For WSnO5 (Pmn2_1), we search for the strain along [001] under uniaxial stress that gives a band gap of 0.62 eV, within 0.01 eV. Each run uses PBE in CP2K 2026.2. A relaxation with PBEsol provides the crystal structures for these calculations. Only -3.6, -2.4, -1.2 and 0 % are available as settings for the runs.

Starting at 0 %, we obtain 0.71 eV. We begin at the edge of the range and get a value that is too high. This leaves one direction open, so we continue with -1.2 % and obtain 0.69 eV.

The direction is right but the step falls short. A run at -2.4 % gives 0.65 eV. Fitting a straight line to the last two runs puts the target near -3.3 %. We take -3.6 %, the closest setting, which yields 0.61 eV. The result falls within the tolerance, and we stop after four runs.